Target: a minimum direct gap of 6.420 eV, within 0.100 eV, among 11 crystals that contain calcium. Candidates were calculated one by one with LDA in FLEUR. The geometries used here come from an earlier relaxation with r2SCAN.

The candidates with their known mean atomic mass:

```
candidate         structure  mean atomic mass (u)
CaBe2As2              P-3m1                    42
CaZn2As2              P-3m1                    64
Ca3BiN                Pm-3m                    69
CaWSe4               I4_1/a                    90
Ca6GeO8               Fm-3m                    29
SrCaTe2              P4/mmm                    96
CaLiBr3    cubic perovskite                    57
CaMgBiF              P4/nmm                    73
CaTi2PbO6            P4/mmm                    44
CaZrO3     cubic perovskite                    36
CaF2                 rutile                    26
```

The choice is guided by earlier results for crystals that contain calcium: in these, a higher mean atomic mass usually comes with a smaller minimum direct gap.

The search starts with CaZn2As2, giving 0.293 eV. The value is too low, so the next candidate, CaF2, has a lower mean atomic mass (26 u). It yields 6.489 eV. This is the crystal sought, so the search ends here.